**Target bulk modulus among crystals that contain calcium**

Goal: a bulk modulus of 161 GPa, within 4 GPa, among 11 crystals that contain calcium. One candidate per run, calculated with SevenNet-l3i5 in SevenNet 0.13.0. The formation energy of every candidate is known from earlier calculations and is listed below.

```
candidate           formation energy (eV/atom)
CaLaPd4As4 (C2/m)                      -0.8389
CaSc2HfO6 (R3)                         -3.4396
CaTaNO2 (P4mm)                         -2.3100
CaZrCu2Sn2 (R3m)                       -0.4101
SrCaSn2O6 (Fm-3m)                      -2.1163
SrCa2Sb2 (P-3m1)                       -1.0121
Ca2ZrTiO6 (C2/m)                       -3.1690
Ca6SiGeO2 (P4/mmm)                     -1.5222
Ca2Sc2As2C (P-6m2)                     -0.6541
CaAl2Ga2 (C2/m)                        -0.3059
CaZrPd2Sn2 (R3m)                       -0.7684
```

Within crystals that contain calcium, candidates with a higher formation energy have mostly shown a lower bulk modulus in earlier results, which directs the selection.

1. Run 1: Ca2Sc2As2C, giving 73 GPa.
2. Next, with a lower formation energy: Ca2ZrTiO6 (-3.1690 eV/atom), giving 161 GPa.

This crystal is the match, found after two runs.